The aim is the pressure giving Sr3ZrHfTiO9 (Amm2) a density of 6.2 g/cm³, within 0.1 g/cm³, found by LDA calculations in VASP. The computed data cover only the settings 0, 5, 10 and 20 GPa.

Run one, at 20 GPa, gives 6.8 g/cm³. It is known that pressure raises the density. As the value obtained so far is too high, 10 GPa is chosen next and yields 6.5 g/cm³. A linear estimate places the target at about 0.0 GPa. The run at the nearest setting, 0 GPa, yields 6.2 g/cm³. The result matches the target of 6.2 g/cm³ within the tolerance, so the search ends after three runs.